Finding the biaxial strain in the (001) plane that gives ZrGeO4 (I4_1/a) a chosen minimum direct gap

Our target is a minimum direct gap of 4.92 eV for ZrGeO4 (I4_1/a), within 0.02 eV. We vary the biaxial strain in the (001) plane and calculate each setting with r2SCAN in the unnamed plane-wave code. Runs are available at -1.5, -0.75, 0, +0.75 and +1.5 % and at no other setting, so the answer must be one of these.

We begin at +0.75 %, which gives 4.59 eV. That is too low, and one run does not show which way to go, so we try 0 %. It gives 4.73 eV.

We fit a straight line to the last two runs and read off about −1.02 %. The run at −0.75 %, nearest to that, gives 4.85 eV. If we draw a straight line through the last two results, it hits the target near −1.19 %. At −1.5 %, the nearest setting, we obtain 4.97 eV. The search ends without a match. Between the neighbouring settings −1.5 % and −0.75 % the result crosses 4.92 eV, yet both miss the tolerance. −1.5 % gives the nearest value, 4.97 eV, and the crossing lies at about −1.19 % by linear interpolation.